At which pressure does the volume per atom of MgZn2O3 (Imm2) come to 11.5 Å³, within 0.1 Å³? We settle this by calculations with rigid-ion Morse in LAMMPS. Calculations are available only at the following settings: 0, 5, 10 and 15 GPa.

The first run, at 10 GPa, gives 11.1 Å³. The value so far is too low. Since pressure lowers the volume per atom, the next setting to try is 5 GPa, which gives 11.4 Å³. This is close enough to 11.5 Å³ to end the search, which took two runs in total.